Among 10 crystals of space group Pm-3m, the search looks for a static permittivity of 7.58, within 0.20. Each candidate receives its own calculation with PBEsol in Quantum ESPRESSO. Earlier calculations give the band gap of each candidate, as the following table lists.

| candidate | band gap (eV) |
|---|---|
| Na4Br3Cl | 4.25 |
| Sr3SbCl3 | 1.53 |
| SrCa3F8 | 7.03 |
| Rb4Br3Cl | 4.36 |
| Na8Se3S | 2.06 |
| BaSr3Te4 | 1.48 |
| Ba3SrTe4 | 1.44 |
| Sr3PCl3 | 1.48 |
| Sr3AsCl3 | 1.49 |
| Ca3PbF8 | 4.95 |

The search relies on a trend from earlier results for crystals of space group Pm-3m: where the band gap is larger, the static permittivity is mostly lower.

The first candidate is Na4Br3Cl. Its static permittivity is 7.14.

Too low. A candidate with a smaller band gap follows, namely Na8Se3S at 2.06 eV, and yields 7.23.

The result falls short of the target. The search moves to a smaller band gap and takes Sr3SbCl3 (1.53 eV), which gives 16.01.

The search ends without a match. The results so far and the rule that guides the search place the wanted crystal at a band gap between 1.53 eV and 2.06 eV, but no untried candidate falls in that range. The closest result belongs to Na8Se3S, at 7.23.